## Strain along [001] under uniaxial stress needed for a given minimum direct gap in BN (zinc blende)

At what strain along [001] under uniaxial stress is the minimum direct gap of BN (zinc blende) equal to 8.538 eV, within 0.020 eV? PBEsol calculations in ABINIT give the answer. Calculations can be done at 0, +1.2, +2.4 and +3.6 % and at no other setting.

The first run, at 0 %, gives 8.774 eV. Starting at the extreme setting left a value that is too high. Every remaining setting lies on one side. The next run uses +1.2 % and gives 8.660 eV. A straight line through the last two runs reaches the target at about +2.5 %. The nearest available setting is +2.4 %, which gives 8.548 eV. That result is close enough to 8.538 eV. The search stops after three runs.